To find the strain along [110] under uniaxial stress at which Cu3AsS4 (P-43m) attains a transverse strain of -0.32 %, within 0.07 %, we performed a series of PBEsol calculations with the unnamed plane-wave code. Since runs are possible only at -2, -1, +1 and +2 %, the answer is restricted to these values.

The first calculation, at -1 %, gives 0.34 %. It is known that a crystal that is stretched in one direction usually shrinks across it. As the current result was too high, this pointed to +2 % as the next setting, and the run there gave -0.69 %. Drawing a straight line through the last two points suggests that the target is reached at roughly +0.9 %. At the nearest available setting, +1 %, the calculation yields -0.34 %. This value lies within the tolerance, so the search was complete after three runs.